## Solving for biaxial strain in the (0001) plane: the strain normal to the plane of V2WMoS8 (P-6m2)

Which biaxial strain in the (0001) plane yields a strain normal to the plane of -0.621 % (within 0.060 %) for V2WMoS8 (P-6m2)? We answer with rev-vdW-DF2 calculations in VASP 6.6.1. Runs are possible at -1.5, -0.75, +0.75 and +1.5 %, and at no other setting.

We start at -1.5 % and obtain 0.641 %. We know that a crystal that is stretched in a plane usually gets thinner across it. With the current value too high, this points to -0.75 %, which yields 0.325 %.

Through the last two results, a straight line hits the target near +1.50 %. At +1.5 %, the nearest setting we can use, we get -0.638 %. The result meets the target -0.621 % within the tolerance, and we stop here after three runs.